Band gap across crystals that contain ruthenium: looking for a match

Question for this entry: which of the 8 crystals that contain ruthenium reaches a band gap of 0.64 eV (within 0.01 eV)? Each candidate gets its own G0W0@PBEsol calculation in VASP 6.6.1. Geometries: relaxed earlier with PBEsol, then kept fixed for these calculations. For each candidate I already have the mean atomic mass:

```
candidate             mean atomic mass (u)
PtRu (P4/mmm)                       148.07
VRuSb (half-Heusler)                 91.26
RuAs2 (Pnnm)                         83.64
RuP2 (Pnnm)                          54.34
ZrRuN2 (R-3m)                        55.08
FeRuS4 (P2/m)                        47.53
RuS2 (Pa-3)                          55.06
RuSe2 (Pnnm)                         86.34
```

For crystals that contain ruthenium, earlier results suggest that when the mean atomic mass is higher, the band gap is mostly smaller. That guides my next pick.

Candidate 1 is RuS2. Result: 0.55 eV.

To bring the value up I chose FeRuS4, whose mean atomic mass of 47.53 u is lower. Its result is 0.64 eV.

Close enough to 0.64 eV. This is the one.